Adjustment of pressure to set the density of Ge3C (P3m1)

Sought: the pressure that gives Ge3C (P3m1) a density of 5.82 g/cm³ ± 0.03 g/cm³. Method: MACE-MPA-0. Program: MACE. Calculations are available only at 0, 4, 8 and 12 GPa.

Starting at 0 GPa, the value obtained is 5.56 g/cm³.
The result is too low. The next setting, 8 GPa, was taken on the side indicated by the fact that pressure raises the density. It gave 6.03 g/cm³.
The straight line through the previous two results meets the target at roughly 4.4 GPa, so the next run is at 4 GPa, the closest setting available. It gives 5.82 g/cm³.
This is within the tolerance of the target, and the search ends.